The aim is to find which of 12 crystals of the CdI2 type has a minimum optical phonon frequency of 87.38 cm⁻¹, within 5.00 cm⁻¹. The minimum optical phonon frequency is calculated with r2SCAN in VASP 6.6.1, one candidate at a time.

For all candidates, the mean atomic mass is known in advance, as shown below.

| candidate | mean atomic mass (u) |
|---|---|
| Al2Ni | 37.55 |
| Ta2N | 125.30 |
| V2N | 38.63 |
| BaSn2 | 124.92 |
| Cr2C | 38.67 |
| Nb2C | 65.94 |
| Mo2C | 67.97 |
| Ag2O | 77.25 |
| Nb2N | 66.61 |
| Al2Cd | 55.46 |
| Al2Cu | 39.17 |
| Co2Rh | 73.59 |

In earlier results for crystals of the CdI2 type, candidates with a higher mean atomic mass have mostly had a lower minimum optical phonon frequency. This is used here to narrow the choice.

We begin with Nb2N, for which the calculation gives 139.34 cm⁻¹. To bring the value down toward the target, we move to a higher mean atomic mass with Ag2O, whose mean atomic mass is 77.25 u. Its result is 127.42 cm⁻¹. As the result exceeds the target, we turn to a crystal with a higher mean atomic mass, namely BaSn2 (124.92 u), which yields 86.18 cm⁻¹. Its result matches the target of 87.38 cm⁻¹ within the tolerance, so the search stops after three runs with this crystal.